### A step-by-step search among crystals that contain selenium for a target density

Here is our question. Which of 9 crystals that contain selenium has a density of 5.42 g/cm³, within 0.10 g/cm³? We calculate the density for one candidate at a time, using PBE+D3(BJ) in VASP.

Before starting, look at the mean atomic mass. The table gives it for all candidates.

| candidate | structure | mean atomic mass (u) |
|---|---|---|
| SnSe | I4/mmm | 98.8 |
| Li2Se | antifluorite | 31.0 |
| ZrSeS | P3m1 | 67.4 |
| TiSe | CsCl type | 63.4 |
| SnSe | rock salt | 98.8 |
| PtSe2 | R3m | 117.7 |
| CdSe4 | Pm-3m | 85.7 |
| SnSe2 | Amm2 | 92.2 |
| H2Se | Cmmm | 27.0 |

For crystals that contain selenium, a higher mean atomic mass mostly goes with a higher density. Earlier results show this. It helps us pick the next candidate.

1. Our first choice is Li2Se. For it we obtain 3.08 g/cm³.
2. The value lies below the target. The next candidate should have a higher mean atomic mass. ZrSeS has 67.4 u, and it gives 4.85 g/cm³.
3. A straight line through the last two results puts the target at a mean atomic mass of about 79.1 u. Of the remaining candidates, CdSe4 comes nearest (85.7 u), and it gives 5.34 g/cm³.

Here we have found the crystal we were looking for. No more candidates need checking.